The task in this entry is to find, among 12 crystals that contain copper, one whose shear modulus is 20 GPa within 2 GPa. Each candidate is calculated separately with PET-OMAD-S in UPET.

For each candidate, the table gives its volume per atom from earlier calculations.

| candidate | structure | volume per atom (Å³) |
|---|---|---|
| CuBSe2 | P3m1 | 17.13 |
| Cu2HgSnTeSeS2 | Cm | 23.63 |
| ZnCu2PbS4 | I-42m | 20.12 |
| Cu2AgSn | Pm | 15.34 |
| Al4CuIr | Pmmn | 16.28 |
| CuPt | WC type | 13.40 |
| CuPd | CsCl type | 12.98 |
| CuRu3 | Pmm2 | 12.95 |
| HfZnCu2S4 | I-4 | 19.20 |
| Cu3PtSn4 | P2/m | 18.77 |
| CaCuPt4 | Cmmm | 17.06 |
| GaCuO2 | R-3m | 10.91 |

For crystals that contain copper, earlier results show that a lower shear modulus mostly comes with a larger volume per atom. This guides my choice among the candidates.

A first calculation, for CaCuPt4, gives a shear modulus of 68 GPa. Since the result lies above the target, I choose a candidate with a larger volume per atom. It is ZnCu2PbS4 (20.12 Å³), and the result is 24 GPa. That is too high, so I turn to a crystal with a larger volume per atom: Cu2HgSnTeSeS2, whose volume per atom is 23.63 Å³. It gives 19 GPa. This crystal fits 20 GPa, and it ends the search after three runs.